Target: a minimum optical phonon frequency of 36 cm⁻¹, within 2 cm⁻¹, among 10 crystals that contain indium. Candidates are calculated one at a time with PET-OMAD-S in UPET 0.3.1. Previously calculated bulk moduli of the candidates are as follows.

\begin{tabular}{lrr}
\hline
candidate & structure & bulk modulus (GPa) \\
\hline
In2BP3 & P3m1 & 75.5 \\
In5Sb3As2 & I-4m2 & 45.8 \\
In4SbAs2P & Pmm2 & 51.9 \\
InBAs2 & R3m & 69.0 \\
Sc2Al3In3N8 & Cmm2 & 155.6 \\
Al2In3Sb3N2 & Imm2 & 73.5 \\
AlIn3Sb3P & Pmm2 & 47.4 \\
In3As2P & Imm2 & 56.2 \\
La3InN & Pm-3m & 66.3 \\
Y2Sc2InN5 & C2/m & 171.2 \\
\hline
\end{tabular}

For crystals that contain indium, earlier results indicate that bulk moduli and minimum optical phonon frequencies mostly rise together. Candidates are chosen accordingly.

Starting with Y2Sc2InN5, the calculation gives 99 cm⁻¹.

Above target. In3As2P, whose bulk modulus is lower at 56.2 GPa, gives 52 cm⁻¹.

Too high. Next is AlIn3Sb3P, with the lower bulk modulus of 47.4 GPa, giving 37 cm⁻¹.

This is the crystal that was sought. The search ends.